A crystal with the wanted bulk modulus among crystals of the NiAs type

Which of the 9 crystals of the NiAs type has a bulk modulus of 281.6 GPa, give or take 9.0 GPa? I checked one candidate at a time with LDA calculations in VASP.

For each candidate, the mean nearest-neighbour distance is known from previous calculations:

| candidate | mean nearest-neighbour distance (Å) |
|---|---|
| SiSn | 2.8006 |
| GaN | 2.1107 |
| ZrN | 2.2657 |
| SrO | 2.5271 |
| HfN | 2.2658 |
| NbN | 2.2083 |
| AlP | 2.5027 |
| SiGe | 2.5963 |
| AlAs | 2.6088 |

For crystals of the NiAs type, previous results suggest that the mean nearest-neighbour distance and the bulk modulus mostly move in opposite directions. Candidates with a larger mean nearest-neighbour distance should therefore have a lower bulk modulus, and I chose on that basis.

The first candidate was AlAs, and its bulk modulus came out as 93.5 GPa. The value was below the target. Going to a smaller mean nearest-neighbour distance meant ZrN, at 2.2657 Å, which gave 278.0 GPa. That matches the target of 281.6 GPa, so the search among the crystals ended here after two runs.